## The pressure at which AlGaIn2S6 (P-6m2) attains a given mean nearest-neighbour distance

Calculations with PBE in VASP serve to find the pressure at which the mean nearest-neighbour distance of AlGaIn2S6 (P-6m2) equals 2.433 Å within 0.002 Å. Runs could be performed at 0, 1, 2 and 3 GPa and at no other settings.

Starting at 0 GPa, the result is 2.461 Å. The value so far is too high. Since pressure usually brings the atoms closer together, the next setting is 2 GPa, which gives 2.439 Å. A straight line through the last two runs reaches the target at about 2.5 GPa. The nearest available setting, 3 GPa, gives 2.429 Å. The target of 2.433 Å lies between the results for the neighbouring settings 2 GPa and 3 GPa, yet neither comes within the tolerance. The closer is 3 GPa, with 2.429 Å, and a straight line between the two results reaches the target at about 2.6 GPa.